### Volume per atom of Zn2SnO4 (Pbam) as a function of biaxial strain in the (001) plane

The aim is to find the biaxial strain in the (001) plane at which Zn2SnO4 (Pbam) has a volume per atom of 11.742 Å³, within 0.010 Å³. Method: r2SCAN in VASP. Runs are possible only at the following settings: -0.5, 0, +0.5 and +1 %.

At -0.5 % the result is 11.538 Å³.

The value so far is too low. Since stretching a crystal usually gives it more volume, the next setting is 0 %. It gives 11.607 Å³.

A linear estimate from the last two runs puts the target near +0.98 %. The closest setting, +1 %, gives 11.744 Å³.

That result is close enough to 11.742 Å³. The search stops after three runs.